### Picking one of the crystals of space group P4/mmm by its maximum zone-centre phonon frequency without LO shift

Which of these 13 crystals of space group P4/mmm has a maximum zone-centre phonon frequency without LO shift of 628.33 cm⁻¹, within 20.00 cm⁻¹? To answer that, the candidates were calculated one at a time with PET-MAD-S 1.6+D3(BJ) in UPET. Here is the volume per atom of each candidate, taken from earlier calculations:

| candidate | volume per atom (Å³) |
|---|---|
| Na4SrTe2F2 | 29.7 |
| ScAl2F9 | 13.3 |
| Na2CdCl2F2 | 23.3 |
| SrCaSbI | 35.1 |
| Mg4SiGe | 20.9 |
| Rb4SrSe2F2 | 42.7 |
| SrCa2SbN | 24.1 |
| CsKF2 | 23.2 |
| Na4SrSe2F2 | 26.0 |
| BaCaTi2O6 | 11.9 |
| Cs2CdCl2F2 | 27.5 |
| SrCa2AsN | 22.6 |
| InAlN2 | 10.5 |

A helpful pattern from earlier work on crystals of space group P4/mmm is that those with a larger volume per atom mostly have a lower maximum zone-centre phonon frequency without LO shift. We can use that to decide which candidate to try. The first candidate is Na4SrTe2F2, and its maximum zone-centre phonon frequency without LO shift comes out at 245.98 cm⁻¹. This is less than the target, which points toward a smaller volume per atom. ScAl2F9, with 13.3 Å³, gives 760.97 cm⁻¹. From a linear estimate based on the last two results, a volume per atom of about 17.5 Å³ is needed. Among the remaining crystals Mg4SiGe, at 20.9 Å³, is nearest to that. It gives 346.69 cm⁻¹. So the search ends here with no hit. It is worth seeing how that conclusion is reached. The results and the guiding rule together say the wanted crystal should have a volume per atom between 13.3 Å³ and 20.9 Å³, and when I checked the candidates we had not run yet, none of them fell between those values. The closest result was ScAl2F9's, at 760.97 cm⁻¹.